Which of 9 crystals of space group Cm has a refractive index of 2.34, within 0.04? The refractive index was calculated for one candidate at a time with PBEsol in VASP. Earlier calculations provide the minimum direct gap for every candidate, as given in the following table.

| candidate | minimum direct gap (eV) |
|---|---|
| ScGaB2N4 | 2.05 |
| ScAlIn2N4 | 1.89 |
| LuGaO3 | 2.69 |
| TiSiN2O | 2.06 |
| Zn5SeS4 | 1.81 |
| Al4AsP3 | 1.58 |
| Mg3CdTe4 | 1.76 |
| CuAg2C3S3N3 | 2.36 |
| KPH2SO3 | 4.70 |

The selection is guided by earlier results for crystals of space group Cm: in these, a larger minimum direct gap mostly goes with a lower refractive index. Starting with LuGaO3, the result is 1.82. As the result falls short of the target, the search moves to a smaller minimum direct gap. The next candidate, Al4AsP3 (1.58 eV), yields 2.94. The last two results define a straight line. It reaches the target at a minimum direct gap of about 2.17 eV. Among those left, TiSiN2O is closest, at 2.06 eV, and gives 2.33. Since the value is within the tolerance, this crystal is identified as the one sought, and no further candidates need to be examined.